## Screening crystals of two elements for a target volume per atom

Calculations with PET-OMAD-S in UPET are used to identify which of 11 crystals of two elements has a volume per atom of 19.53 Å³, within 0.50 Å³. The candidates are treated one at a time. The known mean atomic masses of the candidates are listed in the table below.

| candidate | mean atomic mass (u) |
|---|---|
| Ti2Si (Fd-3m) | 41.27 |
| AuF (I4_1/amd) | 107.98 |
| Y2O3 (P-3m1) | 45.16 |
| PdSe (P4_2/m) | 92.70 |
| Si2Sn (Cm) | 58.29 |
| Al2Cu (P-3m1) | 39.17 |
| Al2Si (I4/mmm) | 27.35 |
| AlAg (I4_1/amd) | 67.43 |
| Al2O3 (P3_121) | 20.39 |
| V3Cr (Fm-3m) | 51.21 |
| GePb3 (P-4m2) | 173.56 |

In earlier results for crystals of two elements, the mean atomic mass and the volume per atom mostly rise together: a higher mean atomic mass goes with a larger volume per atom. This is used to select candidates.

The first crystal calculated is Y2O3, with the result 13.23 Å³. Since the value is too low, a candidate with a higher mean atomic mass follows, namely PdSe with 92.70 u. The calculation gives 19.45 Å³. The search is complete, since this crystal meets the target, 19.53 Å³.